## Sifting through crystals of space group P1 that contain carbon for a given band gap

Among 10 crystals of space group P1 that contain carbon, the aim is one with a band gap of 1.4 eV, give or take 0.1 eV. The band gap is calculated with PBE in VASP 6.6.1 for one candidate after another.

For every candidate, the mean atomic mass is known in advance, as follows.

| candidate | mean atomic mass (u) |
|---|---|
| H4C6NClO2 | 11 |
| SiHC | 14 |
| Zr2SiC2 | 47 |
| Al7C6N7 | 18 |
| Si5C19 | 15 |
| MgSi6C6 | 20 |
| SiC7 | 14 |
| Ge9Sn5C6 | 66 |
| Si5Pb11C4 | 123 |
| Si4Sn15C | 95 |

Earlier results for crystals of space group P1 that contain carbon show that those with a higher mean atomic mass mostly have a smaller band gap, which helps guide the choice.

To begin, Ge9Sn5C6 is calculated. Its band gap is 0.0 eV.

Below the target, then. Next in line is H4C6NClO2, chosen for its lower mean atomic mass of 11 u, and it gives 3.2 eV.

By a linear estimate from the last two results, the target lies near a mean atomic mass of 42 u. The closest remaining candidate is Zr2SiC2, at 47 u, which yields 0.0 eV.

A straight line through the last two results puts the target at a mean atomic mass of about 31 u. Of the candidates left, MgSi6C6 comes nearest (20 u), and it gives 0.0 eV.

To bring the value up, a crystal with a lower mean atomic mass is chosen: SiHC, at 14 u. It gives 1.4 eV.

The search stops at SiHC, whose value of 1.4 eV meets the target.